Target for HgSO4 (F-43m): density of 3.61 g/cm³, tolerance 0.02 g/cm³. The setting varied is pressure. Calculations use PET-MAD-S 1.6+D3(BJ) in UPET. Only 0, 2, 4, 6 and 8 GPa are open for calculation.

Run 1: 0 GPa, result 3.34 g/cm³. As pressure raises the density, a value that is too low calls for a step toward 2 GPa. That run gives 3.44 g/cm³.

Straight-line estimate: 5.4 GPa. Next run at 6 GPa, the nearest available, returns 3.61 g/cm³. This result is close enough to 3.61 g/cm³, and the search ends.